The task was to find, by calculation with PBE0@PBE in GPAW, the thickness of a hydrogen-capped film with (110) faces at which SiGe (zinc blende) has an electron affinity of 2.86 eV within 0.04 eV. Before these calculations, the structures had been relaxed with PBE. I should say that runs are possible at 4, 7.9, 11.9 and 15.8 Å and at nothing in between.

The first run, at 4 Å, gave 2.21 eV. The first run was at one end of the available settings, and its result came out too low. That leaves only the settings on one side, so the next run used 11.9 Å, which gives 2.88 eV. That meets the target within the tolerance, so there was no need to go further. In all, the search used two runs.